# Matching a target effective hole mass within crystals that contain gallium

The question is which of 11 crystals that contain gallium reaches an effective hole mass of 1.380 mₑ, within 0.050 mₑ. Each candidate is calculated in turn, with PBE in VASP. For each candidate, earlier calculations provide the band gap. These values are listed below.

```
candidate,structure,band gap (eV)
ScAl2GaSb4,Cm,0.70
Ga3AsP2,I-4m2,1.05
Al4GaAs4P,R3m,1.25
AlGa3B2P6,Pm,0.84
Li4AlGa3O8,P-3m1,2.83
Ga7Sb3AsP3,R3,0.42
AlGaIn6P8,P1,0.75
AlGaBi2O6,R3,3.00
Ga4As3P,P3m1,0.42
Al2Ga3SbAs3P,Cm,0.46
AlGaIn4P6,Pm,0.81
```

Earlier data on crystals that contain gallium: band gap and effective hole mass mostly rise together. So a larger band gap points to a larger effective hole mass. This guides the selection.

First candidate: AlGaIn4P6. Its effective hole mass comes out at 0.162 mₑ. Too low. So the next candidate has a larger band gap. This is Li4AlGa3O8, at 2.83 eV. Result: 1.403 mₑ. It matches 1.380 mₑ within the tolerance. The search ends with this crystal.